Setting the electronic permittivity of NbAlO4 (Cmmm) by adjustment of biaxial strain in the (001) plane

Calculations with PBE in VASP 6.6.1 are used to find the biaxial strain in the (001) plane that brings the electronic permittivity of NbAlO4 (Cmmm) to 5.208 within 0.004. Calculations are available only at the following settings: -1, 0, +1 and +2 %.

At 0 %, the initial run gives 5.149. Since the result falls short of the target and the direction is not yet known, a further run is made at +1 %, giving 5.176. A linear estimate from the last two runs places the target near +2.2 %. The run is therefore made at +2 %, the closest available setting, and gives 5.206. The result agrees with the target of 5.208 within the tolerance, so no further runs are needed.